### Setting the minimum direct gap of ZnS (P6_3mc) by biaxial strain in the (0001) plane

For ZnS (P6_3mc), the biaxial strain in the (0001) plane is varied until the minimum direct gap lies within 0.01 eV of 3.37 eV. The minimum direct gap at each setting is calculated with HSE06@PBE in GPAW. Crystal structures were taken from earlier r2SCAN relaxations. Runs are available only at -1.2, 0, +1.2 and +2.4 %.

We begin at 0 % and obtain 3.34 eV.

The value falls short of the target. With a single point the direction is unknown, so the next run is at +2.4 %, giving 3.03 eV.

The direction was wrong. A run at -1.2 %, on the opposite side, gives 3.37 eV.

This is within the tolerance, and the search ends.